### Matching a set minimum direct gap for Ga3AlN4 (Cm) by varying the shear strain between [001] and [010]

Runs with LDA in Quantum ESPRESSO 7.5 are used to determine the shear strain between [001] and [010] at which Ga3AlN4 (Cm) has a minimum direct gap of 2.52 eV, within 0.01 eV. Results can only be obtained for 0, +1.5, +3 and +4.5 %.

Starting at 0 %, the result is 2.60 eV. With the first result too high at an end of the range, only one side of the settings was left to try. Setting +1.5 % came next and yielded 2.57 eV. On a linear estimate from the two latest runs, the target lies near +4.0 %. The nearest setting is +4.5 %, giving 2.46 eV. A straight line through the last two runs reaches the target at about +2.9 %. The nearest available setting is +3 %, which gives 2.52 eV. That is close enough to the target of 2.52 eV, and the search stops after four runs.